For HfB2 (P6/mmm), the pressure was sought at which the Drude plasma energy equalled 4.778 eV to within 0.005 eV. The runs used PBEsol in the unnamed code. Calculations could be carried out only at 0, 2.5, 5, 7.5 and 10 GPa.

A first calculation was made at 2.5 GPa. The result was 4.758 eV.

The value was below the target. Since one run gave no direction, a second run followed at 5 GPa, giving 4.778 eV. With the result within the tolerance around the target of 4.778 eV, the search was complete after two runs.